The task was to set the biaxial strain in the (001) plane so that Fe2NiPt (P2/m) had a density of states near the Fermi level of 0.91 states/eV per atom, within 0.01 states/eV per atom. Calculations with PBE in GPAW answered it. The available settings were -1.5, -0.75, 0, +0.75 and +1.5 %. No others could be used.

A first run at 0 % came out at 0.88 states/eV per atom. This was too low. With one run only, the direction was unknown. A run at +1.5 % gave 0.95 states/eV per atom. A straight line through the last two runs reached the target at about +0.64 %. The nearest available setting was +0.75 %. It gave 0.91 states/eV per atom. This lay within the tolerance of the target, so we stopped.